# Searching films with (11-20) faces for a given surface energy

Which of 11 films with (11-20) faces has a surface energy of 0.438 J/m², within 0.040 J/m²? I calculate the surface energy with EAM in LAMMPS 22 Jul 2025, one candidate at a time.

The table shows the mean nearest-neighbour distance of the candidates, taken from earlier calculations.

```
candidate      crystal structure    film  mean nearest-neighbour distance (Å)
MgZr(11-20)                 R-3m   6.1 Å                               2.9847
MgPb2(11-20)               P-6m2   6.9 Å                               3.2409
Al3Ag(11-20)               P-6m2  10.1 Å                               2.7719
Ag6Au(11-20)                 R-3  11.4 Å                               2.8029
Al3Ni(11-20)                R-3m   5.7 Å                               2.5431
TiAlCu(11-20)               P3m1   6.9 Å                               2.6569
NiCu(11-20)                 R-3m   6.3 Å                               2.4839
AlCu(11-20)              WC type   7.0 Å                               2.6078
AlNiCu(11-20)               P3m1   6.7 Å                               2.5214
AlAg(11-20)                 R-3m  10.2 Å                               2.7877
FeMo2(11-20)           CdI2 type   4.3 Å                               2.5508
```

Within films with (11-20) faces, the earlier data show that a larger mean nearest-neighbour distance usually means a lower surface energy. This guides which crystal I look at next.

I start with Al3Ni(11-20), whose surface energy comes out as 1.308 J/m².

The result lies above the target. Next I take Ag6Au(11-20), with a larger mean nearest-neighbour distance of 2.8029 Å, and obtain 1.111 J/m².

That is too high, so I turn to a crystal with a larger mean nearest-neighbour distance: MgZr(11-20), whose mean nearest-neighbour distance is 2.9847 Å. It gives 1.415 J/m².

Contrary to the rule of thumb, MgZr(11-20) takes the value further from the target. Evidently the mean nearest-neighbour distance does not decide everything, and I continue. Since the value is too high, I choose a crystal with a larger mean nearest-neighbour distance, namely MgPb2(11-20) at 3.2409 Å. Its result is 0.442 J/m².

This is the crystal I was looking for, so the search ends here.